# Search for a target minimum direct gap among crystals of space group Pmm2 that contain oxygen

Among 11 crystals of space group Pmm2 that contain oxygen, a crystal with a minimum direct gap of 3.74 eV, within 0.04 eV, was sought by calculating the minimum direct gap of one candidate after another with vdW-DF-cx in SIESTA. All calculations start from geometries that had been relaxed with PBEsol.

The table below gives the known mean atomic mass of every candidate.

| candidate | mean atomic mass (u) |
|---|---|
| Sr2ZrTiO6 | 41 |
| SrMgZrHfO6 | 48 |
| BaSrZr2O6 | 50 |
| BaHf2PbO6 | 80 |
| KLaZr2O6 | 46 |
| Sr2ZrHfO6 | 54 |
| KLaTi2O6 | 37 |
| KLaHf2O6 | 63 |
| Sr2ZrSnO6 | 48 |
| Ba2SrZr3O9 | 52 |
| Ba2SrHf3O9 | 69 |

The choice was guided by earlier results for crystals of space group Pmm2 that contain oxygen, in which a higher mean atomic mass usually accompanied a larger minimum direct gap.

1. For BaSrZr2O6, the first crystal calculated, the minimum direct gap is 3.47 eV.
2. As the value is below the target, Ba2SrZr3O9 is chosen next for its higher mean atomic mass of 52 u, and it gives 3.42 eV.
3. With Ba2SrZr3O9, the result moved away from the target despite the rule of thumb, a sign that the mean atomic mass does not account for everything. As the value is below the target, KLaHf2O6 is chosen next for its higher mean atomic mass of 63 u, and it gives 3.72 eV.

This crystal is therefore the one that was sought, and the search ended there.